### Matching a prescribed band gap within a set of crystals that contain silicon

Aim: a crystal among 12 crystals that contain silicon with a band gap of 1.4 eV, within 0.1 eV. Method: WC in PySCF 2.15.1, one candidate at a time. Before these calculations, I had relaxed the crystal structures with PBE.

For every candidate I already have the mean atomic mass:

| candidate | mean atomic mass (u) |
|---|---|
| SiGeO4 (F-43m) | 27 |
| TiSiC2 (P6_3mc) | 25 |
| Si2Ge2Sn (R3m) | 64 |
| WMo3Si8 (Immm) | 58 |
| SiGe2Pb (P3m1) | 95 |
| SiGe2Sn (P3m1) | 73 |
| SnSiO4 (F-43m) | 35 |
| SiSn3O8 (Cmmm) | 43 |
| SiGe (wurtzite) | 50 |
| SiSn (CsCl type) | 73 |
| Si3Ge4Sn (P-43m) | 62 |
| Si2SnO6 (C2) | 30 |

Among crystals that contain silicon, a higher mean atomic mass has mostly gone with a smaller band gap in earlier results. I let this guide my choice.

My first calculation is for SiGe. It gives 0.3 eV. The value is below the target. I move to SnSiO4, whose mean atomic mass is lower (35 u), and obtain 2.7 eV. A straight line through the last two results puts the target at a mean atomic mass of about 43 u. Among the remaining candidates, SiSn3O8 comes nearest (43 u). It gives 0.7 eV. I stopped the search after three runs. The results and the search rule point to a mean atomic mass between 35 u and 43 u for a crystal with a value near 1.4 eV, yet no candidate I have not yet computed lies in this interval. Of the crystals computed, SiSn3O8 came closest, with 0.7 eV.